**Matching a required band gap across crystals of space group I4/mmm**

Using revPBE+D3(BJ) in CP2K 2026.2, we calculated the band gap for one candidate at a time in order to find which of 12 crystals of space group I4/mmm reaches 3.88 eV within 0.10 eV. The structures were not relaxed in this step but had already been optimised with PBEsol.

Below, the candidates are listed together with their previously known mean atomic mass.

| candidate | mean atomic mass (u) |
|---|---|
| Lu2MgO4 | 62.6 |
| MgAg3 | 87.0 |
| Ba8Bi4H2O | 130.2 |
| Mg3H2Cl4 | 24.1 |
| Lu2ZnO4 | 68.5 |
| Ba8Sb4H2O | 106.9 |
| Ba8P4H2O | 82.7 |
| K2HgO2 | 62.2 |
| Ba8As4H2O | 94.4 |
| LuC2 | 66.3 |
| Ba3Sn2Te7 | 128.6 |
| Lu2HgO4 | 87.8 |

Among crystals of space group I4/mmm, earlier results show that a higher mean atomic mass generally goes with a smaller band gap. This trend guided the choice of candidates.

The initial candidate was Ba8Bi4H2O, whose band gap came out at 0.50 eV.

The result lies below the target. The next candidate, K2HgO2, has a lower mean atomic mass (62.2 u) and gave 2.33 eV.

To raise the value, a candidate with a lower mean atomic mass was selected. Mg3H2Cl4, with 24.1 u, gave 3.87 eV.

As the value lies within the tolerance, this is the crystal sought, found after three runs.